The target is a lattice parameter c of 7.3157 Å for ScAl2BiO6 (I-42m), to within 0.0050 Å. Runs with PET-OMAD-S+D3(BJ) in UPET at different values of the pressure are used to locate it. The calculations are restricted to the following settings: 0, 4, 8 and 16 GPa.

The initial setting is 0 GPa, and it gives 7.4099 Å. Because pressure usually shortens the lattice parameters, a result that is too high tells us which side of the range to try next. We therefore choose 4 GPa and obtain 7.3847 Å.

Based on a linear estimate through the last two runs, the target should lie at about 15.0 GPa. At 16 GPa, the nearest available setting, the result is 7.3129 Å. The search is therefore complete after three runs.